### Share of F replaced by Cl and the transverse speed of sound of NaF (rock salt): locating a target value

Find the share of F replaced by Cl for which the transverse speed of sound of NaF (rock salt) equals 3.31 km/s, within 0.04 km/s. The calculations use PBE and run in GPAW 26.7.0. The allowed settings are 0, 25, 50, 75 and 100 %. We cannot run a calculation at any other setting.

The first run is at 50 %. It gives 2.88 km/s. We are too low, but one run cannot show the way. The next run is at 100 %. It gives 2.59 km/s. The value moved away from the target. We therefore try 25 % instead. It gives 3.06 km/s. This is closer, but the target is not yet reached. We go further, to 0 %. There we get 3.30 km/s. This value is close enough to the target of 3.31 km/s. The search stops here.